Setting pressure to reach a chosen volume per atom in Mn3RhN (Pm-3m)

At which pressure does the volume per atom of Mn3RhN (Pm-3m) reach 10.143 Å³, within 0.020 Å³? This is determined here through r2SCAN calculations in VASP 6.6.1. Results can be obtained at 0, 3, 6 and 12 GPa. Intermediate or additional settings are not available.

Starting at 0 GPa, the value obtained is 10.344 Å³. At this stage the result is too high. It is known that pressure lowers the volume per atom. The search therefore moves to 3 GPa, where the value is 10.247 Å³.

A straight line through the last two runs reaches the target at about 6.2 GPa. The nearest available setting, 6 GPa, gives 10.155 Å³. This lies within the tolerance, and the search ends here.